We want to find, among 9 crystals of space group C222, a crystal whose transverse speed of sound is 1.603 km/s, allowing 0.100 km/s. The transverse speed of sound is calculated for one candidate after another with PET-OMat-S in UPET. The table below lists the known mean atomic mass of each candidate.

```
candidate     mean atomic mass (u)
Co2NiCu2Ru3                     76
TaNb2Ge6                        89
W2MoSi6                         70
ZnCdHgSe3                      103
CuPdSn8                        112
ZrTa2Si6                        69
ZnCd3PbTe4Se                   120
In2SbP                          96
GaInSb2                        107
```

Earlier results for crystals of space group C222 show that those with a higher mean atomic mass mostly have a lower transverse speed of sound, and this guides the choice. The search begins with W2MoSi6, whose transverse speed of sound turns out to be 3.861 km/s. The result exceeds the target. Next comes GaInSb2, with a higher mean atomic mass of 107 u, and it gives 1.541 km/s. So this is the crystal in question, and no further candidates need to be checked.